# A screen of crystals of three elements for a desired minimum direct gap

This section seeks, among 9 crystals of three elements, a crystal whose minimum direct gap equals 3.38 eV to within 0.10 eV, with each candidate calculated in turn using AM05 as implemented in VASP 6.6.1. As a starting point, the table below collects the mean nearest-neighbour distance of each candidate, as obtained in earlier calculations.

| candidate | mean nearest-neighbour distance (Å) |
|---|---|
| K2MgH4 (I4/mmm) | 2.234 |
| ScInN2 (R-3m) | 2.268 |
| Ta3VO10 (Amm2) | 1.823 |
| MgPbS2 (R-3m) | 2.723 |
| LaH2F (P6/mmm) | 2.355 |
| MgCN2 (R-3m) | 1.473 |
| GaAlN2 (P-4m2) | 1.908 |
| SiGeO4 (P2_1) | 1.672 |
| SiGeO4 (Pnc2) | 1.786 |

Earlier results for crystals of three elements show that those with a larger mean nearest-neighbour distance mostly have a smaller minimum direct gap, and this trend guides the choice of candidates. Starting with ScInN2, the calculation gives a minimum direct gap of 1.45 eV. The result lies below the target, so the next candidate should have a smaller mean nearest-neighbour distance. This is SiGeO4 (P2_1), whose mean nearest-neighbour distance is 1.672 Å, and it yields 3.97 eV. From a straight line through the last two results, the target should correspond to a mean nearest-neighbour distance of roughly 1.812 Å, and the nearest remaining candidate, Ta3VO10 with 1.823 Å, gives 1.90 eV. A straight line through the last two results puts the target at a mean nearest-neighbour distance of about 1.715 Å. Among the remaining candidates, SiGeO4 (Pnc2) comes nearest, with 1.786 Å, and it gives 3.39 eV. It follows that this is the crystal being looked for, found after four runs.